Which of 9 films that contain aluminium has an ionisation energy of 4.801 eV, within 0.040 eV? We calculate the ionisation energy with PBE in Quantum ESPRESSO 7.5, one candidate at a time. Here is the band gap of each candidate, as found in earlier calculations.

| candidate | crystal structure | film | band gap (eV) |
|---|---|---|---|
| AlCuTe2(110) | I-42d | 6.5 Å | 0.28 |
| Al3GaAs3P(010) | Cm | 4.0 Å | 1.92 |
| KAlBrF3(100) | – | 7 Å, Br at the surface | 4.43 |
| AlGa2InP4(010) | Cm | 4.0 Å | 2.00 |
| AlIn2As2P(010) | Cm | 8.4 Å | 1.26 |
| AlBN2(010) | Cm | 4.0 Å | 1.15 |
| Al3GaPN3(11-20) | P3m1 | 8.2 Å | 1.04 |
| AlGa2AsP2(11-20) | P3m1 | 7.9 Å | 1.25 |
| Sc5AlN6(100) | C2/m | 14.1 Å | 0.22 |

Earlier results give us a rule of thumb for films that contain aluminium. When the band gap is larger, the ionisation energy is mostly higher too. This guides which candidate we try.

1. First candidate: AlIn2As2P(010). Its ionisation energy is 5.204 eV.
2. That is too high. So next we pick a crystal with a smaller band gap: Al3GaPN3(11-20), at 1.04 eV. It gives 4.566 eV.
3. The result is too low. We move to a larger band gap and take AlGa2AsP2(11-20) (1.25 eV). It gives 5.343 eV.
4. Too high. The next candidate should have a smaller band gap. We choose AlBN2(010), whose band gap is 1.15 eV, and get 4.806 eV.

So the search ends here, after four runs. This is the crystal we wanted.